For GaAl3N4 (P-4m2), the question is what pressure gives a lattice parameter c of 8.62 Å, within 0.01 Å. Runs at different settings were calculated in MACE 0.3.16 with MACE-MPA-0+D3(BJ). No settings other than 0, 5, 10, 15 and 20 GPa can be used in the calculations.

The search starts at 0 GPa, where the result is 8.81 Å. The current result is too high. From physics it is known that pressure usually shortens the lattice parameters. Following this, the next run used 10 GPa and gave 8.68 Å.

The last two results suggest, using a straight line, that the target lies at about 14.6 GPa. The run at 15 GPa, the nearest available setting, gives 8.62 Å. Since this lies within the tolerance, no further runs are needed.